### Target formation energy: a search over crystals of space group P4/mmm that contain sulfur

We search 13 crystals of space group P4/mmm that contain sulfur for a formation energy of -0.54 eV/atom, within 0.09 eV/atom. Each candidate is calculated in turn with MACE-MPA-0 in MACE.

For each candidate, the mean nearest-neighbour distance from earlier calculations is shown in the table.

| candidate | mean nearest-neighbour distance (Å) |
|---|---|
| La2TiCoS6 | 2.4636 |
| HgPb3Te2S2 | 3.0665 |
| SnPbSO2 | 2.3487 |
| CaZrSO2 | 2.3414 |
| ZnPb3Te2S2 | 3.0320 |
| Mg4As2S | 2.6468 |
| YCd4SbS2O2 | 2.4747 |
| CdPb3Te2S2 | 3.0869 |
| GeSnSeS | 2.8500 |
| Zn4Bi2S | 2.7785 |
| Y8Te3SO8 | 2.4692 |
| BaTi2PbS6 | 2.5872 |
| Pb2SeS | 3.0629 |

For crystals of space group P4/mmm that contain sulfur, a larger mean nearest-neighbour distance mostly goes with a higher formation energy. The choice of candidate follows this.

A first calculation on SnPbSO2 gives -0.96 eV/atom. This is too low. A crystal with a larger mean nearest-neighbour distance is next: YCd4SbS2O2, with 2.4747 Å. It gives -0.85 eV/atom. A linear estimate from the last two results gives a mean nearest-neighbour distance of about 2.8298 Å. The closest remaining candidate is GeSnSeS (2.8500 Å), which gives -0.27 eV/atom. Linear estimate: a mean nearest-neighbour distance of about 2.6753 Å. Nearest candidate left: Mg4As2S, with 2.6468 Å. Result: -0.60 eV/atom. This is the crystal sought. The search ends after four runs.